Finding the share of In replaced by Ga at which In3Se2S (single layer) reaches a target lattice parameter a

The question is at which share of In replaced by Ga the lattice parameter a of In3Se2S (single layer) reaches 3.89 Å, within 0.01 Å. We answer it with SevenNet-l3i5 calculations in SevenNet. Only 0, 33.3, 50, 83.3 and 100 % are possible settings for a run here.

At 33.3 % the result is 3.94 Å. That is too high. One run does not tell us which way to go, so we try 83.3 % next and get 3.80 Å. A linear estimate through the last two runs points to about 51 %. We run the nearest setting, 50 %, and obtain 3.89 Å. That is inside the tolerance. No further runs are needed.